Which of 12 crystals that contain tin has a maximum zone-centre phonon frequency without LO shift of 602.75 cm⁻¹, within 20.00 cm⁻¹? We calculate the maximum zone-centre phonon frequency without LO shift with MACE-MPA-0 in MACE, one candidate at a time.

The table below collects the volume per atom of the candidates, taken from earlier calculations.

<table>
<tr><th>candidate</th><th>volume per atom (Å³)</th></tr>
<tr><td>Ca4SnAs (I4mm)</td><td>30.3</td></tr>
<tr><td>LiCdSn (P6_3/mmc)</td><td>22.8</td></tr>
<tr><td>Ni5Sn (R32)</td><td>12.3</td></tr>
<tr><td>Zn4SiSnO8 (P2/m)</td><td>10.7</td></tr>
<tr><td>Zr3Sn3N8 (R3)</td><td>16.0</td></tr>
<tr><td>La2AgAu4Sn (R-3m)</td><td>23.6</td></tr>
<tr><td>Al2Sn (antifluorite)</td><td>24.4</td></tr>
<tr><td>CdSnH2O4 (Pm)</td><td>10.6</td></tr>
<tr><td>TaSi5SnC5 (Cm)</td><td>12.7</td></tr>
<tr><td>InCuSn2O6 (Pmm2)</td><td>14.6</td></tr>
<tr><td>Ge4SnPb (P2_1)</td><td>27.9</td></tr>
<tr><td>YNbNi2Sn2 (R3m)</td><td>19.8</td></tr>
</table>

In earlier results for crystals that contain tin, the volume per atom and the maximum zone-centre phonon frequency without LO shift mostly move in opposite directions, so a larger volume per atom points to a lower maximum zone-centre phonon frequency without LO shift. This guides the choice.

We begin with Ca4SnAs. Its maximum zone-centre phonon frequency without LO shift comes out as 212.21 cm⁻¹. That is too low. Moving to a smaller volume per atom, we take Al2Sn, whose volume per atom is 24.4 Å³. Its result is 166.12 cm⁻¹. The result for Al2Sn went the wrong way, despite the rule of thumb. The volume per atom alone does not settle the question, so we keep searching. Since the result is below the target, we look for a smaller volume per atom. YNbNi2Sn2, at 19.8 Å³, gives 249.53 cm⁻¹. The value falls short of the target, so we go to a smaller volume per atom. For Zr3Sn3N8 (volume per atom 16.0 Å³), the result is 612.52 cm⁻¹. With a result this close to 602.75 cm⁻¹, this crystal is the answer, found after four runs.